**Crystals that contain niobium and the search for a wanted mean nearest-neighbour distance**

The task is to find, among 11 crystals that contain niobium, a crystal with a mean nearest-neighbour distance of 2.416 Å within 0.020 Å. We use PBEsol in the unnamed code and treat the candidates one by one. For every candidate the mean atomic mass is already known. The table gives it.

```
candidate     structure  mean atomic mass (u)
Nb2N3             P-3m1                  45.6
HfNb2Ru3N6         P3m1                  62.6
ZrHfNb2N4          Cmmm                  63.9
Ce2NbVO8            I-4                  46.0
Nb2C               R-3m                  65.9
Nb2TeC             Imm2                  81.4
Zr2HfTi2NbN6       Amm2                  52.8
NbW4Si7Ge3           Cm                  82.9
TaNbS5               P1                  62.0
BaSc2NbO6           R32                  41.6
Hf2NbO6           P-3m1                  60.7
```

The choice of candidates draws on earlier results for crystals that contain niobium: within this group, a larger mean nearest-neighbour distance mostly accompanies a higher mean atomic mass. A first calculation, for BaSc2NbO6, returns 2.016 Å. This result is too low, so we turn to a crystal with a higher mean atomic mass: Nb2C, whose mean atomic mass is 65.9 u. It gives 2.167 Å. We are below the target and move to Nb2TeC, whose mean atomic mass of 81.4 u is higher. This gives 2.418 Å. This is the crystal the search looks for, and the search ends after three runs.